At which biaxial strain in the (100) plane does the volume per atom of ReMo3TeS7 (Cm) reach 18.14 Å³, to within 0.03 Å³? Calculations with PBE+D3(BJ) in VASP answer this. The choice is restricted to 0, +0.75, +1.5 and +2.25 %.

At +2.25 %, the first calculation gives 18.55 Å³. So far the result is too high. It is known that stretching a crystal usually gives it more volume. The search therefore moves to +0.75 %, which gives 18.15 Å³. That is within the tolerance, so the search ends here.